Using VASP with LDA, runs at several values of the biaxial strain in the (0001) plane are made until the mean nearest-neighbour distance of ZrHfN2 (P-6m2) is within 0.002 Å of 2.244 Å. Runs are available only at the following settings: -1.6, -0.8, 0, +0.8 and +1.6 %.

At +1.6 %, the starting point, the result is 2.261 Å. The value so far is too high. Since stretching a crystal usually moves its atoms apart, the next setting to try is +0.8 %, and it gives 2.252 Å. A straight line through the last two runs reaches the target at about +0.09 %. The nearest available setting is 0 %, which gives 2.243 Å. That is within the tolerance, so the search ends here.